### Volume per atom needed for a chosen pressure in Ni (bcc)

The pressure of Ni (bcc) should come to 11.2 GPa, within 2.0 GPa. I search over the volume per atom, with PBEsol in VASP 6.6.1. I can only run the calculation at 9.581, 9.997, 10.381, 10.598, 11.246 and 11.663 Å³.

I start at 10.598 Å³. It gives −4.3 GPa.

The value so far is too low. Since a smaller volume means a higher pressure, I moved to 9.997 Å³, which gave 10.0 GPa. This result is within the tolerance, so no further runs are needed.